Calculations with PET-OMat-S in UPET 0.3.1 are used to find a strain along [110] under uniaxial stress for HfTiN2 (P4/mmm). At that setting, the density should equal 9.89 g/cm³ within 0.01 g/cm³. Runs are possible at -1.6, -0.8, 0, +0.8 and +1.6 %, and at no other setting.

The search starts at 0 %, which gives 9.80 g/cm³. The current value is too low. We recall that stretching a crystal usually lowers its density. This points to -0.8 % as the next setting, and the calculation gives 9.84 g/cm³. A straight line through the last two runs reaches the target at about -1.80 %. The nearest available setting is -1.6 %. It gives 9.89 g/cm³. The target of 9.89 g/cm³ is thus met. The search required three runs.